**Which of the crystals of three elements has the wanted density**

Calculations with PET-OMAD-S in UPET are used to find which of 12 crystals of three elements reaches a density of 3.43 g/cm³, within 0.40 g/cm³. We go through the candidates one by one.

The mean atomic mass of every candidate is known beforehand and is shown below.

| candidate | structure | mean atomic mass (u) |
|---|---|---|
| Li2AgSn | Heusler | 60 |
| Mg3SbP | Cmme | 45 |
| Al4AsN3 | Pmm2 | 28 |
| NbCuN2 | R-3m | 46 |
| TaNbSb2 | P1 | 129 |
| LuMg6Hf | P-6m2 | 62 |
| LuAuGe | P6_3mc | 148 |
| La2SeS | P4/mmm | 97 |
| Pd4Te5Se3 | R3 | 108 |
| ZrRuP | P-62m | 74 |
| GeSnO4 | I-4m2 | 43 |
| Al2Cd3Pt3 | Pmm2 | 122 |

Among crystals of three elements, a higher mean atomic mass has mostly gone with a higher density in earlier results. This helps us decide which candidate to try.

Our first calculation is for Pd4Te5Se3. The density is 8.14 g/cm³.

We are above the target, so the next crystal should have a lower mean atomic mass. NbCuN2 fits, with 46 u, and gives 6.29 g/cm³.

Too high. To bring the value down, we move to a lower mean atomic mass. The next candidate is Al4AsN3 with 28 u, and it gives 3.68 g/cm³.

We are now within the tolerance, so this is the crystal the search was meant to find.